The aim was to find the pressure that brings the band gap of S (P3_221) to 1.295 eV, within 0.040 eV. The calculations used PBE+D3(BJ) in VASP. Calculations are available only at 0, 1.5, 3 and 4.5 GPa.

The starting point was 0 GPa, which gave 1.841 eV.

The search began at an extreme setting. That run gave a value above the target. All remaining candidates therefore lie on one side. The next run, at 3 GPa, gives 1.272 eV. This lies within the tolerance of the target value. No further runs are needed.